Finding the pressure at which LaScO3 (P3m1) attains a target density

To find the pressure that gives LaScO3 (P3m1) a density of 5.85 g/cm³ within 0.01 g/cm³, I ran a series of PBEsol calculations with SIESTA 5.4.2. I could run the calculations only at the following settings: 0, 1.5, 3 and 4.5 GPa.

The first run, at 0 GPa, gave 5.65 g/cm³. The last result was too low, and because pressure raises the density, the following run used 1.5 GPa. It returned 5.72 g/cm³.

A straight line through the last two runs reaches the target at about 4.3 GPa. The nearest available setting is 4.5 GPa, and it gave 5.85 g/cm³. With this value inside the tolerance, I ended the search, having made three runs.